# Identifying, among crystals of three elements, a crystal with the required band gap

Among 13 crystals of three elements, we seek one whose band gap is 1.849 eV within 0.100 eV, calculating candidates one by one with SG4 in VASP. All structures had been relaxed beforehand at the r2SCAN+D3(BJ) level.

The following table lists the known mean atomic mass of all candidates.

```
candidate  structure  mean atomic mass (u)
Te6H2C7          P-1                 56.78
H2C7O6           P-1                 12.14
HfMo2O8         C2/m                 45.31
ZrMo2O8         C2/m                 37.37
H2C3S2        P2_1/c                 14.60
Pt8Te3Se5         Cm                146.14
Zr2PtS6        P-31m                 63.32
Pt8Te7Se         R3m                158.30
Pt8TeSe7         R3m                140.06
H2Se6C7          P-1                 37.33
H2C7S6           P-1                 18.56
ZrPt2S6        P-31m                 74.86
GaInS3        Cmc2_1                 56.14
```

Among crystals of three elements, a higher mean atomic mass has generally gone together with a smaller band gap in earlier results. The search makes use of this. The calculation for ZrPt2S6, the first candidate, yields 0.944 eV. This is too low, so a crystal with a lower mean atomic mass is taken next: H2Se6C7, whose mean atomic mass is 37.33 u. It gives 0.753 eV. The result for H2Se6C7 has moved away from the target, contrary to the rule of thumb, so the mean atomic mass is evidently not all that matters. The search continues nonetheless. To raise the result, a candidate with a lower mean atomic mass is needed, and H2C7O6 (12.14 u) is calculated next, giving 1.797 eV. The result agrees with the target of 1.849 eV to within the tolerance, so this crystal is the one required.